Target: electron affinity of GaAlN2 (P3m1) at 2.95 eV ± 0.01 eV. Variable: thickness of a film with (11-20) faces. Method PBE0@PBE, program GPAW. Crystal structures were relaxed with PBE before these calculations. Runs are available only at 4.8, 6.3, 7.9 and 9.5 Å.

First run at 9.5 Å gives 2.88 eV. Result of the first run is below the target. That run already sat at the limit of the range, so the search can only move one way. 7.9 Å gives 2.94 eV. The result is close enough to 2.95 eV. Search ends.